At which strain along [001] under uniaxial stress does the density of ThTi2O6 (C2/m) reach 6.09 g/cm³, within 0.01 g/cm³? We answer this with a series of PBEsol calculations in the unnamed code. Only the settings 0, +1, +2 and +3 % were available for the calculations, and any answer must be drawn from them.

The first run, at 0 %, gives 6.16 g/cm³. The value so far was too high. Because stretching a crystal usually lowers its density, the next run used +1 %, which gave 6.13 g/cm³.

Drawing a straight line through the last two results places the target near +2.3 %. The run at +2 %, the nearest possible setting, gives 6.09 g/cm³. That is close enough to the target of 6.09 g/cm³, and the search is complete after three runs.